Goal: find the biaxial strain in the (11-20) plane at which the volume per atom of ZnS (P6_3mc) reaches 19.039 Å³, within 0.030 Å³. Calculations with PBEsol in VASP are used to answer this. We can run at -0.8, 0, +0.8 and +1.6 %, with nothing in between.

Starting point 0 % yields 19.230 Å³. Current result is too high, and stretching a crystal usually gives it more volume. That points to −0.8 %, which comes out at 19.053 Å³. This meets the tolerance. Search finished.